# Searching among crystals that contain scandium for a crystal with a given shear modulus

I want to find, among 8 crystals that contain scandium, one with a shear modulus of 34 GPa within 6 GPa. Each candidate is calculated separately with AM05 in SIESTA.

Earlier calculations give the formation energy of each candidate, as listed below.

\begin{tabular}{lrr}
\hline
candidate & structure & formation energy (eV/atom) \\
\hline
Sc2SeO2 & I4/mmm & -3.000 \\
ScIn2Cu3O6 & C2/m & -1.475 \\
Ba2ScTaO6 & P4/mmm & -3.356 \\
Rb2ScInSe4 & I-42m & -1.273 \\
Sc2GaInO6 & R-3 & -2.554 \\
ScAlN2 & R-3m & -1.779 \\
KMgScN2 & P-4m2 & -0.961 \\
ScAlN2 & P4/mmm & -1.645 \\
\hline
\end{tabular}

In earlier results for crystals that contain scandium, the shear modulus is mostly lower when the formation energy is higher. This tells me which candidate to try.

I begin with Rb2ScInSe4 and get a shear modulus of 11 GPa. The value is too low, so the next candidate is ScAlN2 (P4/mmm), with a lower formation energy of -1.645 eV/atom. It yields 180 GPa. A straight line through the last two results puts the target at a formation energy of about -1.324 eV/atom. Of the crystals left, ScIn2Cu3O6 comes nearest (-1.475 eV/atom), and it gives 33 GPa. With this I have found the crystal for the target of 34 GPa after three runs.